The question addressed here is which biaxial strain in the (0001) plane gives Sb2Te3 (R-3m) a maximum zone-centre phonon frequency without LO shift of 161 cm⁻¹, to within 1 cm⁻¹. Runs are carried out with r2SCAN+rVV10 in VASP. The available runs are restricted to -3, -1.5, 0, +1.5 and +3 %.

The first run, at -3 %, gives 185 cm⁻¹. Next is -1.5 %, which gives 179 cm⁻¹. It was chosen because the first run, at an extreme of the range, gave a value above the target, so only one side of the range was left to search. A straight line through the last two runs reaches the target at about +3.0 %. The nearest available setting is +3 %, which gives 161 cm⁻¹. This falls within tolerance, so the search is complete after three runs.